Here we search for the biaxial strain in the (0001) plane that gives ScFeBi2O6 (R3) a volume per atom of 13.72 Å³, with a tolerance of 0.02 Å³, by running PBE calculations in GPAW. Runs are available at -1, -0.5, 0, +0.5 and +1 % and at no other settings.

The first run, at 0 %, gives 13.58 Å³. It helps to recall that stretching a crystal usually gives it more volume. With the value too low, this points us toward +1 %, which gives 13.78 Å³. From a linear estimate through the last two runs we get about +0.70 %, so we run at the nearest available setting, +0.5 %. It gives 13.68 Å³. The search ends without a match. The settings +0.5 % and +1 % sit next to each other, and the target of 13.72 Å³ falls between their results, yet both miss the tolerance. Of the two, +0.5 % comes closest with 13.68 Å³. If we draw a straight line between the two results, it meets the target at roughly +0.70 %.